The aim here is to find the strain along [1-100] under uniaxial stress at which the transverse strain of TaSe2 (P6_3/mmc) reaches -0.50 % within 0.05 %, using r2SCAN+D3(BJ) calculations in the unnamed code. Runs are available at -2.4, -1.2, +1.2 and +2.4 % and at no other settings, which means the setting in question can only be one of these.

A first calculation at +1.2 % yields -0.25 %.
It is known that a crystal that is stretched in one direction usually shrinks across it. With the current value too high, this pointed the search toward +2.4 %, and the run there gave -0.48 %.
With -0.48 % at +2.4 %, the target of -0.50 % is met, after two runs in total.